I go through 15 crystals of space group Pm one by one, calculating the minimum direct gap with LAK in VASP, until one is within 0.1 eV of 4.0 eV. Structure relaxation was done earlier, with PBE.

The mean atomic mass is already known for every candidate:

```
candidate	mean atomic mass (u)
Ge2TeS	76.23
AlIn3As3P	78.40
Al2BAsN4	24.47
GeSn2N4	52.30
Si2Ge3SnN8	36.06
Hf2GeN4	69.38
Ga3In4BN8	49.46
ZnCd5Se5S	87.86
CaZn3O4	37.53
Sc3GaN4	32.58
MgZnO2	30.42
YAl2BN4	26.21
ScAl2BN4	20.72
Ti2SnPb3O9	65.34
MgZn3O4	35.56
```

For crystals of space group Pm, earlier results suggest that the minimum direct gap is mostly smaller where the mean atomic mass is higher. I pick candidates on that basis. First candidate: Sc3GaN4. Its minimum direct gap comes out as 2.0 eV. That is below the target. I move to a lower mean atomic mass and take Al2BAsN4 (24.47 u), which gives 2.8 eV. Since the value is too low, I pick ScAl2BN4, whose mean atomic mass is lower at 20.72 u. Result: 4.0 eV. This is the crystal I was looking for, and the search ends after three runs.